Question: at which biaxial strain in the (10-10) plane does the density of ZnGeN2 (P3m1) reach 5.64 g/cm³, within 0.01 g/cm³? Calculations with PBE in GPAW answer it. The accessible settings are limited to 0, +0.8, +1.6 and +2.4 %.

First run: 0 %, giving 5.75 g/cm³. The result so far is too high. As stretching a crystal usually lowers its density, the search moves to +0.8 %, which yields 5.70 g/cm³. Drawing a straight line through the last two results puts the target near +1.76 %. The run at +1.6 %, the nearest setting, gives 5.64 g/cm³. That is within the tolerance. The search stops here, after three runs.